### Searching crystals of space group Amm2 for a target band gap

Goal: among 13 crystals of space group Amm2, one with a band gap of 0.49 eV, within 0.10 eV. Candidates run one by one with PBE in CP2K 2026.2. The input structures are PBEsol relaxed structures.

Mean atomic mass, already known, for each candidate:

```
candidate  mean atomic mass (u)
SrCaTi2O6                  31.9
NaLaTi2O6                  35.4
NiCu5Sn2                   76.7
Mg2CrSeO8                  25.6
TaVSb2O10                  45.4
PbPN3                      56.0
MoPbSeO3                   71.7
TiNbSi4                    42.2
Ag3Ru3Mo2                 102.3
KZr2BiO6                   52.7
Nb3V2N5                    45.1
Cu2SeSO8                   30.5
SnPN3                      38.3
```

Among crystals of space group Amm2, a higher mean atomic mass has mostly gone with a smaller band gap in earlier results. The choice follows this. Start with NaLaTi2O6. Its band gap is 1.92 eV. To bring the result down, PbPN3 was tried, having a higher mean atomic mass of 56.0 u. It gives 0.48 eV. 0.48 eV for PbPN3 meets the target of 0.49 eV, after two runs.